At which share of Se replaced by S does the mean nearest-neighbour distance of SbSeI (Pnma) reach 2.71 Å, within 0.01 Å? PBE+D3(BJ) calculations in VASP 6.6.1 are used to find out. No settings other than 0, 25, 50, 75 and 100 % can be run.

We start at 75 % and obtain 2.74 Å. With the value too high and only one point so far, the next calculation is placed at 100 %, which yields 2.71 Å. This meets the target within the tolerance, which ends the search.